The search looks among 12 crystals that contain indium for one with a band gap of 1.45 eV, within 0.10 eV. Each candidate is calculated in turn with LAK in VASP. Structure relaxation was done earlier, with PBEsol. For all candidates, the mean atomic mass is known in advance. The values are as follows.

| candidate | structure | mean atomic mass (u) |
|---|---|---|
| Al3InC3 | P-6m2 | 33.1 |
| MnInNiCu | P4/nmm | 73.0 |
| Ga3InCu4O8 | P-3m1 | 44.1 |
| AlGaIn2S6 | P-6m2 | 51.9 |
| In2SiGeO7 | Cm | 40.2 |
| YIn3N4 | C2/m | 61.2 |
| In2O3 | R3m | 55.5 |
| In2GeSnO6 | R3 | 51.7 |
| Sc2GaIn3N6 | Cm | 49.0 |
| KIn9Co2 | P6/mmm | 99.2 |
| InAlN2 | R-3m | 42.5 |
| ZrHfIn2 | P2_1/m | 124.8 |

For crystals that contain indium, earlier results link a higher mean atomic mass with a smaller band gap in most cases. The choice of the next candidate followed this rule.

1. First, Sc2GaIn3N6 is tried. It gives a band gap of 2.20 eV.
2. This exceeds the target. MnInNiCu is chosen next, since its mean atomic mass of 73.0 u is higher. The result is 0.00 eV.
3. A linear estimate from the last two results gives a mean atomic mass of about 57.2 u. The closest remaining crystal is In2O3, at 55.5 u. Its result is 1.35 eV.

The crystal meets the condition. The search took three runs.